This memo sets out a search among 11 bromine-doped crystals for a change in volume per atom of 4.92 % within 0.20 %, calculating one candidate at a time with PBEsol in the unnamed code.

Earlier calculations give the following values of distance to the site's neighbours for the candidates.

| candidate | crystal structure | defect | mean distance to neighbours (Å) |
|---|---|---|---|
| Cu2AgPS4 | Pmn2_1 | Br-doped, cell of 32 atoms | 2.603 |
| Ag5PS4Cl2 | Amm2 | Br-doped, cell of 36 atoms | 2.677 |
| ZnCd5Se2S4 | Cm | Br-doped, cell of 24 atoms | 2.818 |
| Ag2HgSiSe2S2 | C2 | Br-doped, cell of 32 atoms | 2.312 |
| Mg2SeS | C2/m | Br-doped, −2.4% biaxial strain in the (11-20) plane, cell of 36 atoms | 2.789 |
| CaO | rock salt | Br-doped, cell of 32 atoms | 2.642 |
| Ge | diamond | Br-doped, cell of 54 atoms | 2.764 |
| MgZnSe2 | R-3m | Br-doped, cell of 52 atoms | 2.864 |
| C | diamond | Br-doped, cell of 54 atoms | 1.943 |
| CdSe | rock salt | Br-doped, cell of 32 atoms | 2.928 |
| PbO2 | P4_2/mnm | Br-doped, cell of 24 atoms | 2.684 |

The selection draws on earlier results for bromine-doped crystals, in which a larger distance to the site's neighbours has mostly been accompanied by a smaller change in volume per atom.

First candidate: Br-doped Mg2SeS, giving a change in volume per atom of 1.52 %. Next comes Br-doped Ag2HgSiSe2S2, chosen for its smaller distance to the site's neighbours of 2.312 Å because the last result was too low, and it yields 3.15 %. The value falls short of the target. We therefore moved to Br-doped C, whose distance to the site's neighbours is smaller at 1.943 Å, and obtained 5.03 %. The result lies within tolerance of the target of 4.92 %, so the search closes with this crystal.